# On the pressure required for a prescribed Fermi velocity of TaRu2W (Pmmm)

For TaRu2W (Pmmm), the pressure is sought that yields a Fermi velocity of 4.462 ×10⁵ m/s, with a tolerance of 0.020 ×10⁵ m/s. Answers are obtained from AM05 calculations carried out with Elk 10.4.9. Prior to these calculations, all structures had been relaxed using PBEsol. The set of settings at which runs were possible comprises 0, 5, 10, 15 and 20 GPa and no others.

The search starts at 0 GPa and returns 4.264 ×10⁵ m/s. A result that is too low at the outermost setting leaves only one direction open. The subsequent run therefore used 5 GPa, for which the value was 4.339 ×10⁵ m/s. From a linear estimate through the last two points, the target is expected near 13.2 GPa. We therefore run at 15 GPa, the closest available setting, and obtain 4.507 ×10⁵ m/s. A linear estimate based on the last two runs places the target near 12.3 GPa. The closest available setting is 10 GPa, which yields 4.419 ×10⁵ m/s. With the target of 4.462 ×10⁵ m/s falling between the results for 10 GPa and 15 GPa, and no further setting available between them, the search ends without a result inside the tolerance. The nearest value, 4.419 ×10⁵ m/s, is obtained for 10 GPa. By linear interpolation, the target would correspond to approximately 12.4 GPa.